### Search of crystals of space group R-3 for a given longitudinal speed of sound

Which of 11 crystals of space group R-3 has a longitudinal speed of sound of 4.288 km/s, within 0.100 km/s? The longitudinal speed of sound is calculated with PET-OMAD-S in UPET 0.3.1, one candidate at a time.

The table lists the mean nearest-neighbour distance of each candidate, as obtained in earlier calculations.

| candidate | mean nearest-neighbour distance (Å) |
|---|---|
| CdGeO3 | 1.955 |
| CaMgGe2O6 | 1.940 |
| Mg6WSeO12 | 1.908 |
| MgSnB2O6 | 1.523 |
| Ta3Nb3GaPt | 2.618 |
| In6MoO12 | 2.021 |
| LiNbO3 | 1.935 |
| CaMgSi2O6 | 1.853 |
| CaMgC2O6 | 1.478 |
| Mo6SbTe8 | 2.731 |
| TaNbAl10 | 2.748 |

Among crystals of space group R-3, those with a larger mean nearest-neighbour distance have mostly had a lower longitudinal speed of sound in earlier results, and the choice of candidates follows this.

First candidate: CaMgGe2O6, giving 6.932 km/s. Too high. Next is Ta3Nb3GaPt, whose mean nearest-neighbour distance is larger at 2.618 Å, giving 4.619 km/s. The last two results, joined by a straight line, reach the target at a mean nearest-neighbour distance of about 2.715 Å. Of the remaining crystals, Mo6SbTe8 with 2.731 Å is closest. It gives 3.198 km/s. Search ended without a match after three runs. From the results and the search rule, the wanted crystal should have a mean nearest-neighbour distance between 2.618 Å and 2.731 Å, but no untried candidate falls in that range. Closest result: Ta3Nb3GaPt, at 4.619 km/s.